Search among crystals that contain chlorine for a target band gap

The aim is to find, among 12 crystals that contain chlorine, one with a band gap of 6.47 eV, within 0.30 eV. Candidates are calculated one by one with GLLB-SC in GPAW 26.7.0. Before these calculations, all structures were relaxed with r2SCAN+D3(BJ). The following table gives the known mean atomic mass of every candidate.

```
candidate        mean atomic mass (u)
BeCl2 (Ibam)                     26.6
BiSCl (Pnma)                     92.2
ZrHfCl8 (P2)                     55.3
CaMg2Cl6 (C2/m)                  33.5
Se3Cl2 (P2_1/c)                  61.6
PCl3 (P6_3)                      34.3
BiTeCl (P6_3mc)                 124.0
HfCl4 (P2/c)                     64.1
Te3Cl2 (P2_1/c)                  90.7
HgCl (I4/mmm)                   118.0
Hg2ICl (I4mm)                   140.9
TeCl2 (rutile)                   66.2
```

In earlier results for crystals that contain chlorine, the band gap is mostly smaller when the mean atomic mass is higher. This is used to choose the next candidate. Starting with HgCl gives a band gap of 3.65 eV. To bring the value up, Te3Cl2 is taken next, with a lower mean atomic mass of 90.7 u. It gives 2.16 eV. Against expectation, Te3Cl2 moved the result away from the target. The mean atomic mass is a rough guide only. To bring the value up, PCl3 is taken next, with a lower mean atomic mass of 34.3 u. It gives 6.34 eV. The target value 6.47 eV is met by this crystal, and the search stops.